For LaScO3 (I4/mcm), the pressure is sought at which the volume per atom equals 12.27 Å³ within a tolerance of 0.03 Å³. The calculations are done with PBEsol in Quantum ESPRESSO. Calculations can be carried out only at the following settings: 0, 2.5, 5, 7.5 and 10 GPa.

The initial calculation at 0 GPa yields 12.94 Å³.

It is known that pressure lowers the volume per atom. As the value so far is too high, the next setting lies on the side this indicates, and the run at 2.5 GPa gives 12.75 Å³.

The last step was in the right direction but not large enough, and the next run, at 5 GPa, gives 12.57 Å³.

The straight line through the two most recent results meets the target at roughly 9.2 GPa. At 10 GPa, the nearest setting available, the result is 12.26 Å³.

This lies within the tolerance of the target value, and no further runs are needed.